# Finding a crystal with a given maximum zone-centre phonon frequency without LO shift among crystals that contain mercury

The task: find one of 10 crystals that contain mercury whose maximum zone-centre phonon frequency without LO shift is 189.60 cm⁻¹, within 40.00 cm⁻¹. We calculate candidates one by one with MACE-MPA-0 in MACE 0.3.16.

The mean atomic mass of every candidate is already known. The table lists it.

| candidate | structure | mean atomic mass (u) |
|---|---|---|
| HgSb3 | Cu3Au type | 141 |
| Hg3Te2S | I-4m2 | 148 |
| Cd4HgTe3S2 | Cm | 110 |
| Hg3SeS2 | Cm | 124 |
| ZrHgB2O6 | R-3 | 41 |
| HgPb2Te3 | Immm | 166 |
| SrHgPBr | Pmm2 | 100 |
| HgSO4 | F-43m | 49 |
| MgZnHgS3 | P3m1 | 64 |
| Mg6HgS7 | R-3m | 41 |

Earlier results for crystals that contain mercury show that those with a higher mean atomic mass mostly have a lower maximum zone-centre phonon frequency without LO shift. We use this to guide the choice.

The search begins with HgSO4, at a maximum zone-centre phonon frequency without LO shift of 1043.69 cm⁻¹. Above the target. Next comes Hg3Te2S, with a higher mean atomic mass of 148 u. It gives 196.86 cm⁻¹. Target met: Hg3Te2S yields 196.86 cm⁻¹. This takes two runs.